The question here was which of the 12 crystals that contain carbon reaches a formation energy of 0.508 eV/atom to within 0.100 eV/atom. I used LDA in VASP and calculated the candidates one after the other.

Earlier calculations give the volume per atom for every candidate. I list them below.

```
candidate,structure,volume per atom (Å³)
TiTaC2,P4/mmm,10.322
Ta4WCN4,P3m1,10.494
SnH5CI2BrN2,Pm,18.489
Ta2Nb4C3N3,P3m1,10.681
GeSnPb4C2,P3m1,24.286
TiTaNbC3,I4mm,10.511
Si5Ge4Sn3C4,P3m1,17.180
Au4C3,R-3m,13.822
Si3Pb3C2,P3m1,22.537
Ta3MoC4,Pm-3m,10.639
Ge2Pb5C3,R3m,20.466
TaVC2,R-3m,9.759
```

Among crystals that contain carbon, a larger volume per atom mostly goes with a higher formation energy, according to earlier results. This helped me decide which candidate to try.

The first candidate I calculated was Ta4WCN4, and its formation energy came out as -1.153 eV/atom.

Since the result was below the target, I moved to a larger volume per atom and tried SnH5CI2BrN2 (18.489 Å³), which gave -0.610 eV/atom.

This was too low, so I chose a crystal with a larger volume per atom next: GeSnPb4C2, whose volume per atom is 24.286 Å³. It gave 0.995 eV/atom.

A straight line through the last two results puts the target at a volume per atom of about 22.527 Å³. Of the candidates left, Si3Pb3C2 (22.537 Å³) comes nearest, and it gave 1.565 eV/atom.

The result of Si3Pb3C2 went against the trend I had assumed, which means the volume per atom does not explain everything. I continued with the remaining candidates. Since the result was above the target, I moved to a smaller volume per atom and tried Ge2Pb5C3 (20.466 Å³), which gave 0.566 eV/atom.

So this is the crystal I was searching for, and I stopped at this point.